Searching crystals of space group Cm that contain sulfur for a target band gap

Which of 12 crystals of space group Cm that contain sulfur has a band gap of 3.38 eV, within 0.06 eV? The band gap is calculated for one candidate at a time, with PBE0@PBE in GPAW. The input structures had been relaxed with PBEsol first. The mean atomic mass is already known for every candidate:

```json
[
  {"candidate": "Zn3Cd3SeS5", "mean atomic mass (u)": 64.39},
  {"candidate": "ZnCd3S4", "mean atomic mass (u)": 66.36},
  {"candidate": "Li3AlGa2S5O", "mean atomic mass (u)": 30.30},
  {"candidate": "Ge2TeS", "mean atomic mass (u)": 76.23},
  {"candidate": "Mg2ZnHgS4", "mean atomic mass (u)": 55.35},
  {"candidate": "Mg3Zn6Cd3Se8S4", "mean atomic mass (u)": 65.10},
  {"candidate": "Mg3Cd3Se2S4", "mean atomic mass (u)": 58.03},
  {"candidate": "Mg3Zn6Cd3Se4S8", "mean atomic mass (u)": 57.28},
  {"candidate": "Zn4TeS3", "mean atomic mass (u)": 60.66},
  {"candidate": "Cd5HgTe5S", "mean atomic mass (u)": 119.39},
  {"candidate": "Mg3Hg3Se2S4", "mean atomic mass (u)": 80.07},
  {"candidate": "Mg3Zn3Se2S4", "mean atomic mass (u)": 46.27}
]
```

Earlier results for crystals of space group Cm that contain sulfur show a trend. Those with a higher mean atomic mass mostly have a smaller band gap. This guides the choice of the next candidate. The search starts with Mg3Zn6Cd3Se4S8, which gives 3.23 eV. The value is too low, so the search moves to a lower mean atomic mass. Mg2ZnHgS4 has 55.35 u, and its result is 3.37 eV. The target was 3.38 eV. This crystal meets it. No further candidates are needed.